To locate the thickness of a film with (001) faces giving a band gap of 2.237 eV (within 0.008 eV) for K3SbS4 (I-43m), a series of PBEsol calculations was run in GPAW. The grid of settings comprised 7.7, 11.5, 15.3 and 19.2 Å only.

The first run, at 15.3 Å, gave 2.101 eV. A second run was needed to determine the direction, because the value was too low. At 7.7 Å it gave 2.232 eV. With this result inside the tolerance, the search ended.